At which biaxial strain in its plane does the film height of NbTe2 (single layer) come to 3.722 Å, within 0.005 Å? This question is answered here with PBE calculations in GPAW 26.7.0. Only the settings -1.2, 0, +1.2 and +2.4 % were available for the runs.

The search begins at 0 %, where the result is 3.682 Å. Since the value is too low and a single run cannot tell which direction to move in, a second run at +1.2 % was needed, and it gives 3.648 Å.

A straight line through the last two runs reaches the target at about -1.4 %, so the next run was made at the nearest available setting, -1.2 %, which gives 3.719 Å. Since this result lies within the tolerance, the search was complete after three runs.